### Matching a target band gap among crystals that contain sulfur

The search covers 11 crystals that contain sulfur. The goal is a band gap of 3.363 eV, within 0.090 eV. Each candidate is calculated in turn with PBE+D3(BJ) in SIESTA 5.4.2.

The volume per atom of each candidate is known from earlier calculations. The table lists it.

| candidate | structure | volume per atom (Å³) |
|---|---|---|
| SiS2 | P2_1/c | 21.647 |
| Ga2SeS | R3m | 23.335 |
| Cd2TeS | P3m1 | 29.230 |
| Ge2SnSe3S3 | P31m | 22.315 |
| SnS2 | P6_3mc | 22.652 |
| Li2S | antifluorite | 14.766 |
| BaS2 | Cmcm | 30.899 |
| AlAgS2 | P3m1 | 18.175 |
| CdZnS2 | P3m1 | 22.461 |
| In2HgS4 | spinel | 23.469 |
| SiS2 | CdI2 type | 17.724 |

The candidates are crystals that contain sulfur. In earlier results for such crystals, a larger volume per atom mostly went with a smaller band gap. This rule guides the search. The first calculation, for Cd2TeS, gives 0.000 eV. The value is too low. So the next pick is Li2S, whose volume per atom is smaller, at 14.766 Å³. It gives 3.395 eV. This crystal matches the target. The search ends after two runs.